Finding the share of Si replaced by C that gives Si (C2/m) a chosen lattice parameter a

For Si (C2/m), the lattice parameter a is to reach 13.831 Å, within 0.200 Å. The share of Si replaced by C needed for this is found with PET-OMAD-S calculations in UPET. Values can be obtained at 0, 12.5, 50, 75 and 100 %, but not in between.

The first run, at 100 %, gives 9.147 Å. The opening run used the extreme setting at one end. Its result was too low. So the search moves inward to 50 %. This gives 11.354 Å. The value moved toward the target but did not reach it. So the next run is at 0 %, further along. It gives 13.842 Å. The result is close enough to the target. The search took three runs. By interpolation between the runs, 13.831 Å itself would lie at about 0.2 %.